Adjustment of share of Sr replaced by Ag to meet a mean nearest-neighbour distance specification for Sr (fcc)

This memo reports a search for the share of Sr replaced by Ag at which Sr (fcc) has a mean nearest-neighbour distance of 3.1181 Å, to within 0.0700 Å. All runs use PET-OMAD-S in UPET. Runs are available only at 0, 25, 50, 75 and 100 %.

First, at 0 %: 4.1889 Å. Run one was made at the end of the range and returned too high a value. That leaves settings on one side only. 25 % comes next and gives 3.7757 Å. The next setting comes from a straight line through the last two runs, which hits the target at roughly 65 %. Nearest available is 75 %, with 3.1587 Å. Since this is within tolerance, the search ends after three runs.